We searched 12 crystals of space group Pmm2 that contain phosphorus for a crystal whose band gap equals 1.25 eV to within 0.06 eV, calculating one candidate at a time with r2SCAN in VASP.

The search was guided by the known mean atomic mass of each candidate, given in the table below.

| candidate | mean atomic mass (u) |
|---|---|
| Al2In2As3P | 67.4 |
| Ga4Sb3P | 84.4 |
| GaIn3Sb2AsP | 95.4 |
| AlGaSbP | 62.4 |
| GaInAsP | 72.6 |
| AlInBiP | 95.4 |
| Al4AsP3 | 34.5 |
| ZnSnSbP | 84.2 |
| TaWMo2As2P2 | 96.1 |
| Al6Sb3As2P | 59.0 |
| AlIn3SbP3 | 73.3 |
| TaNbMo2P4 | 73.7 |

Among crystals of space group Pmm2 that contain phosphorus, earlier results showed that the band gap was mostly smaller where the mean atomic mass was higher, and candidates were chosen accordingly.

A first calculation for TaWMo2As2P2 yielded a band gap of 0.00 eV. As the last result was too low, the search moved to a lower mean atomic mass and took Al6Sb3As2P (59.0 u), giving 0.77 eV. From the last two results, a straight line indicated a mean atomic mass of about 35.9 u. Of the crystals not yet calculated, Al4AsP3 (34.5 u) was closest and gave 1.68 eV. No further candidate was calculated. Taken together, the results and the search rule indicated mean atomic mass between 34.5 u and 59.0 u for the wanted crystal, yet no untried candidate had a value there. Of all the results, that of Al4AsP3 came closest, with 1.68 eV.